The task is to find, among 12 crystals that contain tin, a crystal whose band gap is 1.94 eV within 0.20 eV. Each candidate is calculated in turn with GLLB-SC, using GPAW. All calculations start from structures that had been relaxed with PBEsol. The mean atomic mass of each candidate is already known and is listed below.

| candidate | structure | mean atomic mass (u) |
|---|---|---|
| Sr3Hf2SnO9 | P-3m1 | 59 |
| BaSrTiSnO6 | Pmmm | 49 |
| SnPb2TeSe2 | I4mm | 136 |
| SnC | zinc blende | 65 |
| ZrSi2GeSn2N8 | Pm | 41 |
| SnPbTe2 | R-3m | 145 |
| ScAuSn2O6 | Pmm2 | 58 |
| Na2CdSnSe4 | C2/m | 74 |
| HfSnO4 | Cmmm | 60 |
| GeSnO4 | I4_1md | 43 |
| MgSnO3 | R-3 | 38 |
| Hf3SnS8 | I-42m | 76 |

Earlier results hold a useful trend for crystals that contain tin. Their band gaps mostly fall as their mean atomic masses rise, so a higher mean atomic mass points to a smaller band gap, and this guides the choice.

We start with SnPb2TeSe2 and obtain 0.45 eV.

The result is too low. With a lower mean atomic mass of 76 u, Hf3SnS8 is next and gives 2.04 eV.

That meets the tolerance. The search ends here after two runs.